Goal: find the pressure at which the lattice parameter a of HgO (rock salt) reaches 4.74 Å, within 0.01 Å. We run MS2 calculations in VASP. The setup allows runs at 0, 4, 8, 12 and 16 GPa and at no other settings.

We begin with 0 GPa, which yields 4.86 Å.

So far the value is too high, and pressure usually shortens the lattice parameters. This points to 4 GPa as the next setting. It gives 4.82 Å.

We fit a straight line to the last two runs, which hits the target near 12.0 GPa. The run at 12 GPa, closest to that, gives 4.74 Å.

That is within the tolerance. The search takes three runs in total.